The task is to find, among 8 crystals of space group P4mm, a crystal whose minimum direct gap lies within 0.05 eV of 2.25 eV. Candidates are calculated one after the other with TPSS in Quantum ESPRESSO. Before these calculations, the structures were relaxed with PBEsol. The table below gives the known mean atomic mass of each candidate.

| candidate | mean atomic mass (u) |
|---|---|
| MgHfS3 | 59.8 |
| BaTiO3 | 46.6 |
| SrTiO3 | 36.7 |
| SrHfS3 | 72.5 |
| SrMg2N2 | 32.8 |
| WMoO6 | 47.0 |
| Ba3ZrTi2O9 | 49.5 |
| BaHfS3 | 82.4 |

Since earlier results for crystals of space group P4mm show that those with a higher mean atomic mass mostly have a smaller minimum direct gap, the mean atomic mass of each candidate offered a guide to where its minimum direct gap would lie.

The first candidate is SrHfS3, and its minimum direct gap comes out as 1.34 eV. This is too low, so a crystal with a lower mean atomic mass is next: Ba3ZrTi2O9, whose mean atomic mass is 49.5 u. It gives 2.27 eV. The search ends here, as this crystal is the one that was looked for.